### Finding a crystal with a target Debye temperature among crystals that contain platinum

Among 9 crystals that contain platinum, we search for one with a Debye temperature of 277.4 K, within 3.0 K, calculating each candidate in turn with EAM in LAMMPS 22 Jul 2025. Earlier work has calculated the volume per atom for all candidates. The table lists them.

| candidate | structure | volume per atom (Å³) |
|---|---|---|
| Fe2Ni5Pd4Pt | Pm | 12.72 |
| FeCoPt | P3m1 | 12.30 |
| FeNi2Pt2 | R-3m | 12.77 |
| Ta3Pt | Pm-3n | 18.12 |
| Co3Cu3Pt2 | P4mm | 11.85 |
| Al3Cu2Pt | Fmm2 | 14.72 |
| NiCu3Pt2 | Cm | 12.09 |
| Cu2AgPt | R3m | 13.85 |
| Fe2NiPt | I4/mmm | 11.78 |

For crystals that contain platinum, earlier results link the two properties in opposite directions: where the volume per atom is larger, the Debye temperature is mostly lower. That pattern steers the search.

For FeCoPt, the first candidate, the calculation returns 270.9 K.

That is too low, so we pick a crystal with a smaller volume per atom: Fe2NiPt, with 11.78 Å³. It gives 276.7 K.

With that, the search finds its crystal and ends.